**The mean nearest-neighbour distance of KF (rock salt) as a function of biaxial strain in the (111) plane**

For KF (rock salt), the mean nearest-neighbour distance depends on the biaxial strain in the (111) plane. We look for the setting that gives 2.7037 Å, within 0.0020 Å, using PBE+D3(BJ) in GPAW 26.7.0. The available settings are limited to 0, +1.2, +2.4 and +3.6 %. Other settings cannot be computed.

We start at 0 %. The result is 2.6699 Å. Here the result is too low. Since stretching a crystal usually moves its atoms apart, we can tell where to look rather than guess. The next run uses +2.4 %, and it yields 2.6920 Å. Following the straight line through the last two runs leads to about +3.7 %. So the next run is at +3.6 %, which yields 2.7030 Å. This meets the target of 2.7037 Å within the tolerance. The search took three runs.